Target: an in-plane stress of −0.371 GPa (tolerance 0.050 GPa) for NaMnBi (P4/nmm), adjusted through the biaxial strain in the (110) plane. Method: PET-OMat-S, UPET 0.3.1. The computed settings are restricted to -1.5, -0.75, +0.75 and +1.5 %.

Starting at −1.5 %, the calculation gives −0.468 GPa.

The value obtained so far is too low, and more stretching needs more tensile stress. The search therefore moved to +0.75 %, where the result is 0.274 GPa.

Since the results at −1.5 % and +0.75 % bracket the target, −0.75 % was chosen next. It gives −0.229 GPa.

Neither −1.5 % nor −0.75 %, which are neighbouring settings, gives a result within the tolerance of the target, although the target of −0.371 GPa lies between their results. The closer of the two is −1.5 %, at −0.468 GPa. The target would be reached at about −1.20 % on a straight line between them.